For Ga2InAsP2 (Imm2), I searched for the strain along [100] under uniaxial stress that gives a uniaxial stress of -1.0 GPa within 0.2 GPa, using calculations with MACE-MPA-0 in MACE. Only -2.4, -1.2, +1.2 and +2.4 % could be used as settings in my runs.

At +1.2 %, where I began, the value came out as 1.1 GPa. Because more stretching needs more tensile stress, and my value was too high, I tried -1.2 % next and obtained -1.1 GPa. That is close enough to the target of -1.0 GPa, and the search ended after two runs.